Here is a search problem. For AlAs (zinc blende), at which pressure does the lattice parameter a come to 5.565 Å within 0.002 Å? The runs use GFN1-xTB in tblite 0.8.0. Keep in mind that results can be obtained for 0, 0.5, 1, 1.5 and 2 GPa only, so those are the settings we can check.

Run one is at 0 GPa and yields 5.577 Å. So far the result is too high. Here it helps that pressure usually shortens the lattice parameters. Following that, we move to 1 GPa, which gives 5.552 Å.

Using a linear estimate through the last two points gives about 0.48 GPa. The nearest setting is 0.5 GPa, and there the value is 5.566 Å. That is within the tolerance of the target, so no further runs are needed.